Choice of pressure for a set band gap of SiGe2 (Imm2)

Which pressure gives SiGe2 (Imm2) a band gap of 0.404 eV? The tolerance is 0.006 eV. Runs with LDA in CP2K 2026.2 settle this. Runs are available only at the following settings: 0, 2, 4 and 8 GPa.

A first calculation at 0 GPa yields 0.469 eV. The first setting tried was the outermost one available. The value it produced was too high. Only one direction is left open. The next run uses 2 GPa and returns 0.435 eV.

The last two runs define a straight line. It meets the target at about 3.8 GPa. At 4 GPa, the nearest setting, the value is 0.401 eV. This lies within the tolerance, and the search ends.